Screening films that contain magnesium for a target surface energy

The task is to find, among 13 films that contain magnesium, one with a surface energy of 0.768 J/m² to within 0.070 J/m². I run MACE-MPA-0 in MACE 0.3.16 for one candidate after another. For each candidate, the mean nearest-neighbour distance from earlier calculations is:

<table>
<tr><th>candidate</th><th>crystal structure</th><th>film</th><th>mean nearest-neighbour distance (Å)</th></tr>
<tr><td>MgHgS2(010)</td><td>Cm</td><td>10.3 Å</td><td>2.464</td></tr>
<tr><td>MgGaInO4(11-20)</td><td>R3m</td><td>6.8 Å</td><td>1.972</td></tr>
<tr><td>Mg2ZnO3(001)</td><td>Immm</td><td>9.1 Å</td><td>2.052</td></tr>
<tr><td>MgHf2O5(001)</td><td>Cmcm</td><td>10.4 Å</td><td>1.979</td></tr>
<tr><td>MgZnSeS(11-20)</td><td>P3m1</td><td>8.1 Å</td><td>2.385</td></tr>
<tr><td>MgS(110)</td><td>rock salt</td><td>20.1 Å</td><td>2.559</td></tr>
<tr><td>Mg5ZnO6(100)</td><td>C2/m</td><td>6.3 Å</td><td>2.120</td></tr>
<tr><td>Mg2CdAu(110)</td><td>Heusler</td><td>4.7 Å</td><td>2.867</td></tr>
<tr><td>Mg3Zn2O5(100)</td><td>C2/m</td><td>12.9 Å</td><td>2.043</td></tr>
<tr><td>MgO(110)</td><td>zinc blende</td><td>6.5 Å</td><td>1.928</td></tr>
<tr><td>Mg2PCl(11-20)</td><td>P-6m2</td><td>11.2 Å</td><td>2.538</td></tr>
<tr><td>Mg4ZnO5(100)</td><td>C2/m</td><td>12.9 Å</td><td>2.029</td></tr>
<tr><td>Sr2MgWO6(100)</td><td>I4/m</td><td>8.3 Å</td><td>2.021</td></tr>
</table>

Earlier results for films that contain magnesium show that those with a larger mean nearest-neighbour distance mostly have a smaller value of surface energy. I use this to choose the next candidate.

1. For Mg2PCl(11-20), the first candidate, the surface energy comes out as 0.259 J/m².
2. Since this falls short, the next candidate should have a smaller mean nearest-neighbour distance. I choose MgZnSeS(11-20), at 2.385 Å, and get 0.313 J/m².
3. That is too low, so I take a crystal with a smaller mean nearest-neighbour distance next: Mg5ZnO6(100), whose mean nearest-neighbour distance is 2.120 Å. It gives 0.785 J/m².

The result lies within the tolerance, so this crystal is the one sought.